The task is to find, among 8 crystals that contain lithium, one whose minimum direct gap is 2.8 eV to within 0.1 eV. Each candidate is calculated in turn with PBE in CP2K.

The following table gives the mean nearest-neighbour distance for each candidate, as obtained in earlier calculations.

| candidate | structure | mean nearest-neighbour distance (Å) |
|---|---|---|
| Li2TaVS6 | R3 | 2.31 |
| Li3As | P6/mmm | 2.53 |
| Li6WSiO8 | Pm | 1.80 |
| Li2TaNbO6 | Pmm2 | 1.94 |
| LiAgF2 | Pmn2_1 | 1.99 |
| LiTaO3 | R-3c | 1.99 |
| Li4VInO6 | Cm | 1.83 |
| Li2As3 | C2/m | 2.49 |

The search is guided by a trend seen in earlier results for crystals that contain lithium, where a larger mean nearest-neighbour distance mostly goes with a smaller minimum direct gap.

For Li6WSiO8, our first candidate, the calculation gives 3.5 eV. That is too high, so we turn to a crystal with a larger mean nearest-neighbour distance: LiAgF2, with 1.99 Å. It gives 1.7 eV. Drawing a straight line through the two latest results, we expect the target at a mean nearest-neighbour distance of about 1.87 Å. We take Li4VInO6, at 1.83 Å, and obtain 2.6 eV. After three runs, the search ends without a match. The results so far, together with the rule that guided the search, place the wanted crystal at a mean nearest-neighbour distance between 1.80 Å and 1.83 Å, but none of the untried candidates falls in that range. The closest result was that of Li4VInO6, at 2.6 eV.